## Finding the share of As replaced by Sb that gives Al3As2P (Cm) a chosen Debye temperature

We ask at which share of As replaced by Sb the Debye temperature of Al3As2P (Cm) reaches 336.32 K, within 3.00 K, and answer with PET-OMAD-S calculations in UPET. We treat the settings as a discrete list: 0, 25, 50 and 75 %. A run at any value outside this list is not possible.

We begin at 0 %, which gives 399.26 K. Our first choice is the setting at one end of the range, and the result is too high. Only one side is left to search. We continue with 50 %, which gives 352.58 K.

A linear estimate from the last two runs points to about 67 %. We run at 75 %, the closest setting we have, and get 337.04 K. That value lies close enough to the target, 336.32 K, and we stop after three runs.